The aim is to find, among 13 crystals with the zinc-blende structure, one with a lattice parameter a of 5.51 Å, give or take 0.10 Å. Candidates are calculated one by one with PBEsol in GPAW 26.7.0.

The table below gives the known mean atomic mass of each candidate.

```
candidate,mean atomic mass (u)
RbO,51
NbP,62
CuF,41
CoN,36
AlN,20
GaN,42
BN,12
TaGe,127
InBi,162
YS,60
GaAs,72
KC,26
TeSe,103
```

The choice is guided by a trend seen earlier for crystals with the zinc-blende structure: those with a higher mean atomic mass tend to have a larger lattice parameter a.

The search opens with CoN, and the result is 4.21 Å. Too low, so the next pick has a higher mean atomic mass. That is GaAs, at 72 u, and it comes out at 5.69 Å. A linear estimate from the last two results points to a mean atomic mass of about 68 u. The closest remaining candidate is NbP (62 u), which gives 5.52 Å. That matches 5.51 Å closely enough, so this crystal is the one.